Mean nearest-neighbour distance of IrWO4 (Cmmm) as a function of biaxial strain in the (100) plane: locating a target value

This section determines, by PET-OMAD-S calculations in UPET, the biaxial strain in the (100) plane that brings the mean nearest-neighbour distance of IrWO4 (Cmmm) to 1.9629 Å with a tolerance of 0.0007 Å. Runs may be carried out at -1, -0.5, 0, +0.5 and +1 %, and at no other settings.

Starting at 0 % yields 1.9733 Å. It is known that stretching a crystal usually moves its atoms apart. With the present value too high, the search therefore moves to −1 %, which returns 1.9631 Å. The result is within tolerance, which concludes the search.